**A target bulk modulus among crystals that contain beryllium**

Among 10 crystals that contain beryllium, we search for one with a bulk modulus of 51.86 GPa within 5.00 GPa, calculating each candidate separately with PBE in the unnamed code.

For each candidate, the volume per atom was already available from earlier calculations:

| candidate | volume per atom (Å³) |
|---|---|
| ZrBe5 (P6/mmm) | 10.4 |
| Be3HgSeS3 (P3m1) | 17.8 |
| ZnBe2Cd3Se5S (P3m1) | 23.7 |
| MgBe3Te2S2 (R3m) | 20.8 |
| ZnBe3O4 (I-42m) | 8.1 |
| ZnBe3O4 (Amm2) | 8.6 |
| Zn3Be2Te3Se2 (R3m) | 24.5 |
| BeSnP2 (I-42d) | 20.1 |
| Be12Co (I4/mmm) | 8.0 |
| Be12Pt (I4/mmm) | 8.4 |

For crystals that contain beryllium, earlier results show that a larger volume per atom mostly goes with a lower bulk modulus, and the choice of candidates followed this trend.

Starting with Be12Pt, the calculated bulk modulus is 133.91 GPa.

The result is above the target, so we choose a crystal with a larger volume per atom, namely BeSnP2 (20.1 Å³). It gives 72.95 GPa.

The last two results give a linear estimate of about 24.1 Å³ for the volume per atom. Among the candidates left, Zn3Be2Te3Se2 is closest with 24.5 Å³, and its result is 52.15 GPa.

The search stopped here, since this crystal gives the required value within the tolerance.